The question is which of 15 crystals that contain titanium has a longitudinal speed of sound of 4.8 km/s, within 0.1 km/s. We calculate the longitudinal speed of sound with CHGNet 0.3.0 in the chgnet package, one candidate at a time.

We start with the mean atomic mass, which is known for all of them.

| candidate | structure | mean atomic mass (u) |
|---|---|---|
| Ca6Ti2CoNiO12 | R32 | 29.36 |
| Ti2FeNiO6 | R3 | 30.63 |
| La2TiBiO6 | R3 | 63.07 |
| TiW2 | Fmmm | 138.52 |
| Ca2TiGeO6 | P4/mmm | 29.66 |
| Hf2TiNbO8 | P-42m | 52.15 |
| Ti2NbVO8 | C2/m | 30.63 |
| Li2TiCoO4 | C2/m | 23.08 |
| Hf2TiNbO8 | Cm | 52.15 |
| TiRu2PbO6 | R3 | 55.32 |
| La2TiNiO6 | P4/mmm | 48.04 |
| HfTi2VO8 | Pmmm | 37.76 |
| HfTi2NbO8 | C2/m | 41.26 |
| TiZnNi3SiO8 | R3m | 31.81 |
| TiN | rock salt | 30.94 |

The choice is guided by earlier results for crystals that contain titanium, in which a higher mean atomic mass mostly came with a lower longitudinal speed of sound.

The first candidate is HfTi2NbO8, which gives 6.6 km/s.

The result is above the target, so we pick a crystal with a higher mean atomic mass, namely La2TiBiO6 at 63.07 u, and get 3.9 km/s.

Using a straight line through the two latest results, we'd want a mean atomic mass of about 55.80 u. Among those left, TiRu2PbO6 is nearest at 55.32 u, and its result is 4.8 km/s.

Since the result is within the tolerance of the target value, this is the crystal we wanted.